Using PET-OMAD-S in UPET, I searched for the pressure that brings the mean nearest-neighbour distance of BaTe (rock salt) to 3.380 Å, within 0.005 Å. The settings are limited to 0, 1, 2 and 3 GPa, so any run has to use one of them.

I started at 0 GPa, which gave 3.472 Å. The value so far is too high. Since pressure usually brings the atoms closer together, I moved to 2 GPa, which gave 3.406 Å.

The last two runs put the target at about 2.8 GPa on a straight line. At 3 GPa, the nearest available setting, I got 3.380 Å. Since this lies within the tolerance, no further runs were needed. The search took three runs in total.